Using the unnamed code with r2SCAN, we go through 10 crystals of space group P2_1/m, one at a time, to find a minimum direct gap of 1.00 eV within 0.20 eV. For each candidate, the volume per atom is known from earlier calculations and appears below.

| candidate | volume per atom (Å³) |
|---|---|
| BeGa2O4 | 11.226 |
| Ga6S7 | 19.217 |
| Y2Si2O7 | 12.851 |
| BaTiO3 | 17.778 |
| Sc2Si2O7 | 11.205 |
| La2Si2O7 | 14.813 |
| In3BiS6 | 24.060 |
| HfTiS4 | 18.994 |
| Sr2ZnBiP | 31.120 |
| KClO3 | 17.028 |

We let earlier results for crystals of space group P2_1/m guide the choice. In those, the ones with a larger volume per atom mostly have a smaller minimum direct gap.

1. We start with BeGa2O4, whose minimum direct gap comes out as 3.65 eV.
2. Since the result is above the target, we pick a crystal with a larger volume per atom, namely HfTiS4 (18.994 Å³). It gives 1.03 eV.

That lies close enough to 1.00 eV, so this is the crystal the search was meant to find.